**Finding the biaxial strain in the (100) plane that gives ZnAlGaO4 (Imma) a desired density**

For ZnAlGaO4 (Imma), the biaxial strain in the (100) plane is sought at which its density comes to 5.00 g/cm³, within 0.02 g/cm³, by means of PET-OMat-S+D3(BJ) calculations performed with UPET 0.3.1. Calculations are available only at 0, +1.5, +3 and +4.5 %, so the answer can be given only in terms of these settings.

The search begins at 0 %, where the calculation yields 5.31 g/cm³. The value obtained so far is too high, and since stretching a crystal usually lowers its density, the next run was placed at +1.5 %, which gave 5.21 g/cm³.

A straight line through the last two runs reaches the target at about +4.7 %. The nearest available setting is +4.5 %, which gives 4.99 g/cm³. This falls within the tolerance around the target of 5.00 g/cm³, so the search closes after three runs.